Among 10 crystals that contain cobalt, one with a density of 14.23 g/cm³ within 0.30 g/cm³ is sought. PBEsol calculations in Quantum ESPRESSO, one candidate at a time.

Already known mean atomic mass per candidate:

```
candidate,mean atomic mass (u)
Mn3Co3Ni2N2 (Pmmm),49
Co3PdPt2 (P3m1),112
FeCo2Pd (P4/mmm),70
VCo3Si3Ge (R3),48
MnCoGe (P6_3/mmc),62
CaCoNiP2 (I-4m2),44
Co3Pt2Re3 (P-6m2),141
Co5Mo3 (R32),73
ZrCo5RuGe6 (Cmm2),71
CoRuSi2 (P2_1),54
```

In earlier results for crystals that contain cobalt, mean atomic masses and densities mostly rise together: a higher mean atomic mass usually means a higher density. This guides the choice. For Mn3Co3Ni2N2, the first candidate, density is 8.02 g/cm³. Below the target, so a higher mean atomic mass is tried next. Co3PdPt2, at 112 u, gives 14.37 g/cm³. Close enough to 14.23 g/cm³, so this is the crystal sought.